Effect of share of In replaced by Ga on the band gap of In2O3 (R-3c), with a target value in view

At which share of In replaced by Ga does the band gap of In2O3 (R-3c) reach 3.03 eV, within 0.10 eV? I answer this with G0W0@PBE calculations in VASP. Structures had been relaxed with PBEsol prior to these runs. I can run calculations only at the following settings: 0, 25, 50, 75 and 100 %.

At 0 %, the result is 2.22 eV. My first run used the setting at one end of the range, and its result came out too low. That leaves only settings on one side, so I ran 50 % next, which gives 3.09 eV. This result lies within the tolerance of the target, and I stop after two runs.